**Finding the pressure that gives La4InSi4Sn (P4/m) the wanted volume per atom**

For La4InSi4Sn (P4/m), the volume per atom should come to 24.98 Å³, within 0.10 Å³, and the task is to find the pressure that does this. Calculations are made with PBE in VASP 6.6.1. The calculations can be set up at 0, 1.5, 3, 4.5 and 6 GPa, and at no other settings.

At 0 GPa the result is 25.54 Å³. The value so far is too high. Since pressure lowers the volume per atom, the next run moves to 1.5 GPa, which gives 24.93 Å³. This meets the target of 24.98 Å³ within the tolerance, which ends the search. By interpolation, the value would be exactly 24.98 Å³ near 1.38 GPa.